For Y2ScInO6 (R3), we look for the biaxial strain in the (10-10) plane at which the density equals 5.50 g/cm³ within 0.01 g/cm³. Each run uses PBEsol in VASP 6.6.1. We can run the calculation only at -3, -2, -1 and 0 %.

A first calculation at -2 % returns 5.62 g/cm³.

The value so far is too high. Since stretching a crystal usually lowers its density, the next run moves to 0 %, which gives 5.50 g/cm³. The result is close enough to the target of 5.50 g/cm³, so no further run is needed.